This section determines the pressure at which the density of Ti2CN (R-3m) reaches 5.248 g/cm³, within 0.010 g/cm³, using PET-OMat-S calculations in UPET. Runs can be carried out at 0, 2.5, 5, 7.5 and 10 GPa, and at no other setting.

The opening run is made at 0 GPa and gives 5.103 g/cm³. It is known that pressure raises the density. As the result so far is too low, the search moves to 5 GPa, where the value is 5.205 g/cm³. The last two runs, joined by a straight line, point to roughly 7.1 GPa. At 7.5 GPa, the closest setting that can be used, the result is 5.252 g/cm³. The target of 5.248 g/cm³ is thereby met within the tolerance, and the search ends after three runs.